Which of 13 crystals that contain ruthenium has a maximum atomic spin moment of 0.33 μB, to within 0.04 μB? To answer this, candidates are calculated one after another with optB88-vdW, using VASP. All calculations start from structures that had previously been relaxed with PBEsol.

Earlier calculations give the following values of the density of states near the Fermi level for the candidates.

| candidate | structure | DOS within 0.2 eV of the Fermi level (states/eV per atom) |
|---|---|---|
| AlRuN2 | P-4m2 | 0.69 |
| SrRuO3 | cubic perovskite | 0.55 |
| Hf2VRu3Si3 | Amm2 | 0.63 |
| Ta2VRu3Si3 | Amm2 | 0.76 |
| CaRuO3 | cubic perovskite | 0.50 |
| Co3Pd2RuSi3 | Amm2 | 0.87 |
| BaRuO3 | cubic perovskite | 0.66 |
| Sr2HfRuO6 | I4/m | 0.28 |
| Zr2VRu3Si3 | Amm2 | 0.64 |
| Sr2RuSnO6 | I4/m | 0.50 |
| Sr2ZrRuO6 | I4/m | 0.27 |
| Co3RuSi4 | R3 | 0.60 |
| RuPbO3 | cubic perovskite | 0.62 |

Earlier results for crystals that contain ruthenium show that those with a higher density of states near the Fermi level mostly have a smaller maximum atomic spin moment, and this guides the choice of candidates.

The first candidate is Sr2ZrRuO6, whose maximum atomic spin moment comes out as 1.40 μB. Since the value exceeds the target, the next candidate was chosen with a higher density of states near the Fermi level. This is Ta2VRu3Si3, at 0.76 states/eV per atom, and the result was 0.33 μB. This identifies the crystal sought, and no further candidates need to be examined.